### Biaxial strain in the (0001) plane as a handle on the density of ScAgO2 (P6_3/mmc)

The question is at which biaxial strain in the (0001) plane the density of ScAgO2 (P6_3/mmc) reaches 5.75 g/cm³, within 0.01 g/cm³. I answered it with PBEsol calculations in Quantum ESPRESSO 7.5. Only -1, -0.5, 0, +0.5 and +1 % are available as settings for the runs, so intermediate values can't be checked directly.

The first run, at 0 %, gives 5.67 g/cm³.

The current value is too low, and stretching a crystal usually lowers its density. That makes -1 % the sensible next step. It gave 5.75 g/cm³. That sits within the tolerance of the target, so no further runs are needed. Total: two runs.